At which biaxial strain in the (11-20) plane does the volume per atom of AlN (wurtzite) come to 10.051 Å³, within 0.030 Å³? Calculations with PBE in VASP answer the question. A run is possible at -4.5, -3, -1.5 and 0 %, and at no setting in between or beyond.

A first run at 0 % returns 10.631 Å³.

The current value is too high, and stretching a crystal usually gives it more volume. The search therefore continues with -1.5 %, where it finds 10.417 Å³.

A straight line through the two latest runs hits the target at roughly -4.1 %. At -4.5 %, the nearest available setting, the result is 10.044 Å³.

This lies within the tolerance, so the search stops.

This table collects the runs described so far and keeps their order of execution.

| strain (%) | volume per atom (Å³) |
|---|---|
| 0 | 10.631 |
| -1.5 | 10.417 |
| -4.5 | 10.044 |